**A search of crystals of space group P-4m2 for a given minimum direct gap**

Among 13 crystals of space group P-4m2, one is to be found whose minimum direct gap equals 0.976 eV within a tolerance of 0.090 eV. The candidates are calculated one after another, with rSCAN in VASP 6.6.1. Earlier calculations give the mean nearest-neighbour distance of the candidates, which is tabulated below.

\begin{tabular}{lr}
\hline
candidate & mean nearest-neighbour distance (Å) \\
\hline
Zn3HgS4 & 2.36 \\
Mg3HgS4 & 2.46 \\
Al2SbAs & 2.54 \\
ScNbO4 & 2.01 \\
SiGe2Sn & 2.49 \\
B2SbAs & 2.15 \\
SiC3 & 1.69 \\
SiSnC2 & 1.98 \\
B2BiAs & 2.18 \\
AlBN2 & 1.69 \\
GaAlP2 & 2.36 \\
In2AsP & 2.59 \\
CdSnP2 & 2.54 \\
\hline
\end{tabular}

Among crystals of space group P-4m2, a larger mean nearest-neighbour distance has mostly been found to go with a smaller minimum direct gap. The choice of candidates is guided accordingly.

A first calculation is made for SiSnC2, giving 2.363 eV.

A value above the target calls for a crystal with a larger mean nearest-neighbour distance. The choice falls on Zn3HgS4 (2.36 Å), which yields 1.560 eV.

This is too high, so a crystal with a larger mean nearest-neighbour distance is taken next: Al2SbAs, whose mean nearest-neighbour distance is 2.54 Å. It gives 1.030 eV.

The search is concluded here, as this crystal gives the required value.